# Tuning the lattice parameter c of Zr2TiVSi4 (Pmm2) through the pressure

The question was which pressure brings the lattice parameter c of Zr2TiVSi4 (Pmm2) to 4.607 Å, give or take 0.010 Å. I answered it with MACE-MPA-0 runs in MACE. Keep in mind that the settings are limited to 0, 3, 6, 9 and 12 GPa.

The first run, at 0 GPa, gave 4.846 Å.

The value is too high. From physics, pressure usually shortens the lattice parameters. So the next run uses 3 GPa. The result is 4.780 Å.

Drawing a straight line through the last two points gives about 10.9 GPa. The closest I could run was 12 GPa, which gave 4.602 Å.

This lies within the tolerance of the target. The search took three runs.

For reference, this is the full list of runs in the order they were done.

| pressure (GPa) | c (Å) |
|---|---|
| 0 | 4.846 |
| 3 | 4.780 |
| 12 | 4.602 |